# Finding the biaxial strain in the (001) plane at which SrO (rock salt) reaches a target density

Using the unnamed code with r2SCAN, we search for the biaxial strain in the (001) plane that gives SrO (rock salt) a density of 4.95 g/cm³, accepting any result within 0.01 g/cm³ of this value. The setup permits computations at -1.6, -0.8, 0, +0.8 and +1.6 %, and no further settings are included in the series.

Starting at -0.8 %, we obtain 5.07 g/cm³. As the current result is too high and stretching a crystal usually lowers its density, the search continues on the side this indicates, with +0.8 %. That run gives 4.95 g/cm³. With this value inside the tolerance, the search is complete after two runs.